Which biaxial strain in the (0001) plane gives Se (P3_121) a minimum direct gap of 0.401 eV, to a tolerance of 0.010 eV? Runs with PBE+D3(BJ) in GPAW settle the question. Runs can be performed only at -0.75, 0, +0.75 and +1.5 %.

A first run at 0 % gives 0.476 eV.

The result lies above the target. To learn which way to go, a second calculation is made at −0.75 %, giving 0.408 eV. The result meets the target within the tolerance, and the search stops here, after two runs.